We look for the thickness of a film with (100) faces that brings the ionisation energy of Si2CN4 (Aea2) to 7.30 eV, with a tolerance of 0.01 eV. The calculations use HSE06@PBE as implemented in GPAW 26.7.0. All calculations start from structures that had already been relaxed with PBEsol. Runs can be carried out at 5.5, 8.3, 11 and 13.8 Å but not in between or beyond these settings.

A first calculation at 8.3 Å yields 7.39 eV. This is too high, and a single run does not show which way to go, so a second run follows at 5.5 Å. It gives 7.31 eV. This is close enough to the target of 7.30 eV, within the tolerance, and the search ends after two runs.